We determine the biaxial strain in the (0001) plane for which the band gap of GaInAsP (R3m) equals 0.709 eV within 0.004 eV, and we do so by running HSE06 calculations in VASP 6.6.1. The crystal structures come from an earlier relaxation with PBEsol. The calculations are possible at -1, -0.5, 0, +0.5 and +1 % and at no other setting.

We begin with a run at 0 %, which gives 0.720 eV. This is too high, and one run does not show which way to move, so we make a second run at -1 %. It gives 0.758 eV.

From a linear estimate based on the last two runs, we expect the target near +0.29 %. We run at +0.5 %, the closest available setting, and obtain 0.699 eV. Settings 0 % and +0.5 % sit next to each other, and their results enclose 0.709 eV. Neither one is close enough, so the search ends without a match. The nearest result comes from +0.5 % (0.699 eV). Interpolating linearly between them gives about +0.26 %.